## Matching a wanted ionisation energy within sheets that contain zinc

Among 9 sheets that contain zinc, I looked for one with an ionisation energy of 7.994 eV, within 0.100 eV. I calculated the ionisation energy with rev-vdW-DF2 in VASP, one candidate at a time.

Here are the candidates with their band gap, as found in earlier calculations:

| candidate | form | band gap (eV) |
|---|---|---|
| Zn3CdCl8 | 2 layers | 3.993 |
| ZnCl2 | 3 layers | 4.176 |
| ZnPtO2 | 3 layers | 0.699 |
| ZnPS3 | 2 layers | 2.033 |
| MgZnI4 | single layer | 1.997 |
| ZnBi2Te4 | 2 layers | 0.330 |
| ZnCdH4O4 | single layer | 2.073 |
| MnZnBr4 | single layer | 1.355 |
| TiZnAs2S8 | 2 layers | 0.309 |

For sheets that contain zinc, the earlier data suggest a pattern: the band gap and the ionisation energy mostly rise together. So when I needed a higher ionisation energy, I looked at candidates with a larger band gap. First I calculated MnZnBr4 and got 6.102 eV. The result was below the target, so the next run was Zn3CdCl8, with its larger band gap of 3.993 eV. It gave 7.963 eV. This crystal is the one I was looking for, so the search ends here.